## Selecting a crystal by density of states near the Fermi level among films that contain cobalt

Task: among 11 films that contain cobalt, find one with a density of states near the Fermi level of 0.53 states/eV per atom (tolerance 0.02 states/eV per atom). Method: PBE, in VASP 6.6.1, one candidate per run. For each candidate, the mean nearest-neighbour distance is already available from earlier calculations:

<table>
<tr><th>candidate</th><th>crystal structure</th><th>film</th><th>mean nearest-neighbour distance (Å)</th></tr>
<tr><td>CoSn2(101)</td><td>I4/mcm</td><td>6.2 Å</td><td>2.61</td></tr>
<tr><td>CoRh(110)</td><td>P4/mmm</td><td>5.6 Å</td><td>2.47</td></tr>
<tr><td>AlCo2Ni2Pt(001)</td><td>–</td><td>13 Å, Al at the surface</td><td>2.53</td></tr>
<tr><td>LaCo2SiGe(100)</td><td>I4mm</td><td>6.0 Å</td><td>2.39</td></tr>
<tr><td>CoSi(110)</td><td>CsCl type</td><td>9.8 Å</td><td>2.35</td></tr>
<tr><td>Nb2Co3Ir3(111)</td><td>–</td><td>9 Å, Co at the surface</td><td>2.55</td></tr>
<tr><td>FeCoNi2(110)</td><td>Pmm2</td><td>4.1 Å</td><td>2.41</td></tr>
<tr><td>Al2CoAg(110)</td><td>P4/mmm</td><td>6.1 Å</td><td>2.55</td></tr>
<tr><td>CoPdSiGe(110)</td><td>P4mm</td><td>7.0 Å</td><td>2.36</td></tr>
<tr><td>Co2NiSi6(11-20)</td><td>P-3m1</td><td>5.7 Å</td><td>2.30</td></tr>
<tr><td>MnFe2CoNi2(001)</td><td>P2/m</td><td>6.1 Å</td><td>2.43</td></tr>
</table>

The choice is guided by earlier results for films that contain cobalt, in which those with a larger mean nearest-neighbour distance mostly also have a higher density of states near the Fermi level.

1. The first candidate is CoRh(110). Its density of states near the Fermi level: 1.76 states/eV per atom.
2. Since the last result is too high, the next candidate has a smaller mean nearest-neighbour distance: Co2NiSi6(11-20), at 2.30 Å, giving 0.54 states/eV per atom.

The target is 0.53 states/eV per atom, and this crystal meets it. Total: two runs.